This section seeks the biaxial strain in the (111) plane that brings the density of WS3 (ReO3 type) to 4.643 g/cm³, within 0.009 g/cm³. The calculations are done with GFN1-xTB in tblite 0.8.0. Within this work, runs are possible at -2.4, -1.2, 0, +1.2 and +2.4 % and at no other settings.

A first run is made at +1.2 % and gives 4.536 g/cm³. It is known that stretching a crystal usually lowers its density. With the present value too low, the next run therefore uses -1.2 %, which yields 4.618 g/cm³. From a straight line through the last two points, about -1.9 % should reach the target. Running at the nearest setting, -2.4 %, gives 4.661 g/cm³. No setting reaches the target. The neighbouring settings -2.4 % and -1.2 % give results on either side of 4.643 g/cm³, but neither lies within the tolerance. The closer of the two is -2.4 %, with 4.661 g/cm³. A straight line between the two results reaches the target at about -1.9 %.